This memo records a search among 13 crystals of space group I4/mmm for a formation energy of -0.4628 eV/atom within 0.0900 eV/atom, calculating one candidate at a time with BEEF-vdW in VASP.

For each candidate, mean nearest-neighbour distance is already available from earlier calculations:

| candidate | mean nearest-neighbour distance (Å) |
|---|---|
| NbAu2 | 2.875 |
| InO | 2.236 |
| HfAu2 | 2.933 |
| Sr2SnO4 | 2.176 |
| AlO | 1.941 |
| GaO | 2.044 |
| Sr2PbO4 | 2.227 |
| Fe2CoPt5 | 2.742 |
| P2SeO2 | 2.220 |
| Nb2Ru | 2.777 |
| Sb2SeO2 | 2.472 |
| Ta2Ru | 2.774 |
| Ti3Pd2 | 2.688 |

For crystals of space group I4/mmm, earlier results show that those with a larger mean nearest-neighbour distance mostly have a higher formation energy. The next candidate is chosen on this basis.

First run: NbAu2, giving 0.0301 eV/atom. The result is above the target, so the next candidate has a smaller mean nearest-neighbour distance: Ti3Pd2, at 2.688 Å. It gives -0.3808 eV/atom. This crystal meets the target of -0.4628 eV/atom within tolerance. The search ends after two runs.